**The biaxial strain in the (010) plane at which Cu2AuPd6Sn3 (Pmmm) reaches a chosen density**

The target is a density of 11.221 g/cm³ for Cu2AuPd6Sn3 (Pmmm), with a tolerance of 0.008 g/cm³, and the setting to be varied is the biaxial strain in the (010) plane. The calculations are done with SevenNet-0 in SevenNet 0.13.0. It should be kept in mind that the runs are restricted to the settings -2.25, -1.5, -0.75 and 0 %.

The initial run is made at 0 % and gives 11.170 g/cm³. Stretching a crystal usually lowers its density, as is known from physics. With the current value too low, this fixes the side on which the next setting lies, and -1.5 % was therefore run. Its result was 11.272 g/cm³. Drawing a straight line through the last two runs places the target near -0.75 %. The closest setting that can be used is -0.75 %, and there the result is 11.220 g/cm³. With this result the target of 11.221 g/cm³ is met within the tolerance, and the search ends.